The aim was to find the pressure for which the lattice parameter c of Y (hcp) equals 5.633 Å within 0.007 Å. All runs used MACE-MPA-0 in MACE. Calculations are available only at the following settings: 0, 1.5, 3 and 4.5 GPa.

We began at 0 GPa, which yields 5.680 Å.

It is known that pressure usually shortens the lattice parameters. As the value so far was too high, the search moved to 3 GPa, where the result was 5.590 Å.

A linear estimate from the last two results places the target near 1.6 GPa. At the closest available setting, 1.5 GPa, we obtain 5.633 Å.

The result is within the tolerance, so no further runs were required.